Which of 11 crystals of space group I4/mmm has a quasiparticle mass enhancement of 1.25, within 0.04? To answer this, we calculate the quasiparticle mass enhancement of one candidate after another with PBEsol+DMFT in w2dynamics. All structures entered the calculations in the form obtained from an earlier relaxation with PBEsol. DMFT describes the paramagnet at 600 K.

Earlier calculations provide the maximum lasting d-shell moment for every candidate. These values are collected below.

| candidate | max. lasting moment of a d shell (μB) |
|---|---|
| HfAlPd2 | 0.0 |
| NiPt2 | 0.4 |
| InCo4Sn2Sb | 0.2 |
| BaCo2Ge2 | 0.1 |
| LaRh2Ge2 | 0.1 |
| Co8Pt | 0.7 |
| Al3Fe2 | 0.3 |
| Al3Co4 | 0.7 |
| LaCo2Ge2 | 0.3 |
| InNi4Sn2Sb | 0.1 |
| Mn4Al3 | 0.4 |

Among crystals of space group I4/mmm, a larger maximum lasting d-shell moment has mostly gone together with a larger quasiparticle mass enhancement in earlier results. We use this tendency to choose among the candidates.

1. Starting with NiPt2, we obtain 1.44.
2. The value lies above the target, which points to a crystal with a smaller maximum lasting d-shell moment. For Al3Fe2, with 0.3 μB, the result is 1.45.
3. The result for Al3Fe2 does not follow the expected tendency, moving away from the target. We conclude that the maximum lasting d-shell moment is not all that counts and carry on. As the result is too high, we proceed to InCo4Sn2Sb, whose maximum lasting d-shell moment of 0.2 μB is smaller. The calculation gives 1.42.
4. Too high a value calls for a smaller maximum lasting d-shell moment. The next candidate is BaCo2Ge2, at 0.1 μB, and it yields 1.26.

This crystal is therefore the one sought, and the search ends here.